A crystal with an ionisation energy of 5.20 eV, within 0.08 eV, was sought among 11 films that contain nitrogen. The ionisation energy was calculated for one candidate after another with PBE in GPAW 26.7.0. Structural relaxation had been carried out beforehand with PBEsol.

The table below gives the band gap for each candidate, as obtained in earlier calculations.

```
candidate          crystal structure                     film  band gap (eV)
AlBN2(010)                    Pmc2_1                   10.0 Å          2.109
Sc2GaN3(001)                  I4/mmm                    6.6 Å          0.969
Al2Ga2P2NCl3(100)                  –   10 Å, N at the surface          2.202
B3PN2(11-20)                    P3m1                    6.9 Å          0.253
In3AsPN(100)                    Imm2                    4.0 Å          0.456
MgSiN2(100)                   Pna2_1                   13.2 Å          2.292
ScAlIn2N4(010)                     –   9 Å, Al at the surface          0.807
Ta2SbN5(001)                       –  10 Å, Sb at the surface          0.581
Ca2IN(11-20)                    R-3m                    7.5 Å          1.354
GaN(001)                   rock salt                    8.4 Å          0.413
Ga2PN(11-20)                    P3m1                    3.5 Å          2.326
```

In the search, use was made of earlier results for films that contain nitrogen, which show that a higher ionisation energy is mostly found together with a larger band gap. The search was started with Sc2GaN3(001), which gave 3.37 eV. Too low, so the search moved to a larger band gap, choosing Ga2PN(11-20) at 2.326 eV. It gave 5.47 eV. From a straight line through the last two results, a band gap of about 2.152 eV would be needed. AlBN2(010), with 2.109 eV, is the closest of those left and gave 5.23 eV. This lies within the tolerance, and the search was stopped after three runs, with this crystal as the result.